# Minimum direct gap screening across crystals of space group C2/m

Which of these 10 crystals of space group C2/m reaches a minimum direct gap of 4.718 eV, to within 0.100 eV? Candidates were calculated one by one, r2SCAN in VASP. The volume per atom of each candidate is known from earlier calculations:

```
candidate	volume per atom (Å³)
LaLuSe3	28.487
Sr2PtTeO6	16.105
LiNbO3	11.902
CaH2CClO3	11.750
Ag2CO3	12.766
Cd8Se5S3	22.070
NaAu3S2	23.313
Mg4ZnO5	9.340
Y3Al4N7	11.411
Mg2HgC3N6	11.854
```

Previous results for crystals of space group C2/m say that a larger volume per atom mostly means a smaller minimum direct gap, at least within this group. The search relies on that. First candidate: LiNbO3, with a minimum direct gap of 3.569 eV. Too low, so next a crystal with a smaller volume per atom: Mg4ZnO5 (9.340 Å³), which gives 4.780 eV. This crystal meets the target within the tolerance. Total: two runs.